Here is how I searched 16 crystals of space group P-43m for a density of 11.1 g/cm³, within 0.3 g/cm³. The runs used PBEsol in GPAW, one candidate at a time. Here are the candidates with their known mean atomic masses:

<table>
<tr><th>candidate</th><th>mean atomic mass (u)</th></tr>
<tr><td>In4Sb3As</td><td>112</td></tr>
<tr><td>Cu4Br3Cl</td><td>66</td></tr>
<tr><td>Ga4Sb3As</td><td>90</td></tr>
<tr><td>Mg3ZnSe4</td><td>57</td></tr>
<tr><td>Li4Al3GaC4</td><td>19</td></tr>
<tr><td>Cd4S3O</td><td>70</td></tr>
<tr><td>Li3VS4</td><td>25</td></tr>
<tr><td>Mg4Ag4Bi3Sb</td><td>106</td></tr>
<tr><td>Mg3Cu3P4</td><td>39</td></tr>
<tr><td>Zn3HgS4</td><td>66</td></tr>
<tr><td>Si4GeSn3</td><td>68</td></tr>
<tr><td>Hg4Te3Se</td><td>158</td></tr>
<tr><td>Li4Mg4Bi3As</td><td>69</td></tr>
<tr><td>Au4SO</td><td>139</td></tr>
<tr><td>W4GeC3</td><td>106</td></tr>
<tr><td>In4Sb3P</td><td>107</td></tr>
</table>

Earlier results for crystals of space group P-43m show that those with a higher mean atomic mass mostly have a higher density. I used that to pick the next candidate.

Li4Al3GaC4 came first, with a result of 3.1 g/cm³.

The value was too low, so the next candidate needed a higher mean atomic mass. Au4SO has 139 u. Its result was 11.2 g/cm³.

Au4SO hits the target at 11.2 g/cm³, after two runs.